The strain along [11-20] under uniaxial stress is sought at which GaBP2 (R3m) has a Young's modulus of 186.25 GPa, with a tolerance of 0.90 GPa. Calculations with PBEsol in Quantum ESPRESSO 7.5 decide the question. Runs can be performed at 0, +1.5, +3 and +4.5 %, and at no other setting.

Run 1: at 0 %, result 194.93 GPa. An extreme setting was used first and gave a value above the target. The search is thus confined to the settings on the opposite side, of which +1.5 % is taken next. It yields 190.80 GPa.

A straight line through the last two runs reaches the target at about +3.2 %. The nearest available setting is +3 %, which gives 186.15 GPa. The tolerance is met, and no further runs are needed. The search took three runs.